Using UPET at the PET-OMAD-S level, we search for the pressure at which TaNb3O8 (C222) attains a mean nearest-neighbour distance of 1.9888 Å, to within 0.0010 Å. No settings other than 0, 4, 8 and 16 GPa were included in the calculations.

The first calculation, at 0 GPa, gives 1.9927 Å.

The result to date is too high. It is established that pressure usually brings the atoms closer together, so the search continues with 4 GPa, for which a value of 1.9893 Å is obtained.

Agreement with 1.9888 Å is thus achieved within the tolerance, concluding the search after two runs.